## Determination of the pressure that yields a target mean nearest-neighbour distance in BaAl2SnO6 (P4/mmm)

The aim is to identify the pressure for which BaAl2SnO6 (P4/mmm) exhibits a mean nearest-neighbour distance of 1.9829 Å within 0.0020 Å. The calculations employ PET-OMAD-S as implemented in UPET 0.3.1. In the present work, only the settings 0, 4, 8, 12 and 16 GPa were accessible to calculation.

At 0 GPa, the first result is 2.0089 Å. The value obtained so far is too high. Since pressure usually brings the atoms closer together, the next run used 4 GPa, which gave 1.9957 Å. A straight line through the last two runs reaches the target at approximately 7.9 GPa. The nearest available setting, 8 GPa, gives 1.9838 Å. The result agrees with the target of 1.9829 Å within the tolerance, which concludes the search.